This search asks which of 15 crystals that contain lithium has a Young's modulus of 96 GPa, within 6 GPa. We calculate the Young's modulus with SevenNet-0 in SevenNet, one candidate at a time. Earlier calculations supply these values of the volume per atom for the candidates:

\begin{tabular}{lrr}
\hline
candidate & structure & volume per atom (Å³) \\
\hline
NaLi3H8Cl4O4 & C2/m & 12.3 \\
LiScO2 & Pnma & 12.0 \\
Li2GeS3 & Cc & 21.0 \\
Li2MgSnSe2S2 & Pc & 24.6 \\
LiScRhSb & F-43m & 16.8 \\
Li2TaSbO6 & R3 & 10.8 \\
Na3LiTa4O12 & R32 & 11.9 \\
Li6Hf2S7 & C2/c & 18.5 \\
Li2Cd2PN & R3m & 16.1 \\
LiHfFeO4 & I-4m2 & 11.7 \\
K2Li8TaNbO10 & P1 & 11.4 \\
LiCdF3 & cubic perovskite & 17.2 \\
LiLaSb2 & P4/nmm & 26.7 \\
LiYbRhSb & F-43m & 18.1 \\
Li2NbOsO6 & R3 & 10.7 \\
\hline
\end{tabular}

This trend holds for crystals that contain lithium in earlier results: as the volume per atom gets larger, the Young's modulus mostly gets lower. It guides which candidate comes next.

1. We start with NaLi3H8Cl4O4, whose Young's modulus comes out as 28 GPa.
2. The result falls short of the target. We pick Li2NbOsO6, with a smaller volume per atom of 10.7 Å³, and obtain 163 GPa.
3. From a straight line through the last two points, the target lies at a volume per atom near 11.5 Å³. The nearest remaining crystal, K2Li8TaNbO10 at 11.4 Å³, returns 97 GPa.

This is the crystal the search looks for, so the search stops.